# Search among crystals of space group R3m for a specified mean nearest-neighbour distance

The task is to find, among 16 crystals of space group R3m, one whose mean nearest-neighbour distance equals 2.73 Å within 0.03 Å. Each candidate is calculated in turn with GPAW at the r2SCAN level.

The following table gives the mean atomic mass, already known, for every candidate.

| candidate | mean atomic mass (u) |
|---|---|
| SiGe2Sn | 73.01 |
| MgSnAs2 | 73.21 |
| TiTaCN | 63.71 |
| Li4NiHg2Sn | 75.79 |
| Ca2TeSe | 71.68 |
| GeSn3Se4 | 93.08 |
| ZrSi3Ge3C | 50.67 |
| VCu3Se3S | 63.82 |
| CrMoSiC | 47.01 |
| GeSnSeS | 75.59 |
| SiSn2Pb | 118.18 |
| GaInAsP | 72.61 |
| MgSnSb2 | 96.63 |
| MgSnBi2 | 140.24 |
| AlAuSe2 | 95.47 |
| ZrTiCN | 41.28 |

In earlier results for crystals of space group R3m, the mean atomic mass and the mean nearest-neighbour distance mostly rise together: a higher mean atomic mass is accompanied by a larger mean nearest-neighbour distance. The choice of candidates follows this trend.

1. Starting with SiGe2Sn, the result is 2.46 Å.
2. Since the result is too low, a higher mean atomic mass is required. The candidate MgSnSb2 (96.63 u) gives 2.79 Å.
3. A straight line through the last two results puts the target at a mean atomic mass of about 92.34 u. Of the remaining candidates, GeSn3Se4 comes nearest (93.08 u) and gives 2.73 Å.

The crystal looked for is thus identified, its result matching the target of 2.73 Å.